To answer at which biaxial strain in the (0001) plane the minimum direct gap of Ga6AsN5 (P31m) reaches 1.797 eV within 0.009 eV, runs with HSE06@PBE in GPAW 26.7.0 are carried out. Before these calculations, all structures were relaxed with PBE. Only the settings -0.8, 0, +0.8 and +1.6 % were available for the runs.

Starting at −0.8 %, the calculation gives 1.843 eV.

A value that is too high at an end of the range leaves just one direction to go. So the search moves to 0 %. This run gives 1.793 eV.

The tolerance is satisfied at this point, which concludes the search.

Interpolating between the runs gives about −0.064 % as the setting for exactly 1.797 eV.